Calculations with TPSS in VASP are run on one candidate at a time to find which of 12 crystals that contain tin has an effective hole mass of 0.21 mₑ, within 0.05 mₑ. The calculations start from crystal structures that had previously been relaxed with PBEsol.

The table below shows the band gap of every candidate, as known from earlier calculations.

```
candidate      structure  band gap (eV)
Si4GeSnN8             Pm            2.8
Si2SnN4           P2_1/m            2.3
Ge3SnS4               Cm            0.3
ZrHfSn2Pb4O12       Amm2            2.4
ZrSnPb2O6           I4mm            2.4
SnTeO4              Cmmm            0.6
Zr3SnO8              R-3            3.5
MgSnO2            P2_1/m            1.8
Zr2GeSnO8           Cmm2            2.7
Si3Sn2C5             R3m            0.6
Ti2GeSnO8           Cmm2            1.8
Si2GeSnO8           Cmm2            2.6
```

In earlier results for crystals that contain tin, a larger effective hole mass mostly appears together with a larger band gap, and the search used this relation to decide which candidates to calculate. For Si2SnN4, the first crystal tried, the result is 1.29 mₑ. The result is too high. A crystal with a smaller band gap is chosen next, namely SnTeO4, with 0.6 eV, and the calculation gives 0.61 mₑ. Being above the target, this calls for a smaller band gap. The next candidate is therefore Ge3SnS4, whose band gap of 0.3 eV leads to 0.24 mₑ. That result matches the target of 0.21 mₑ, so this crystal is the one that was sought.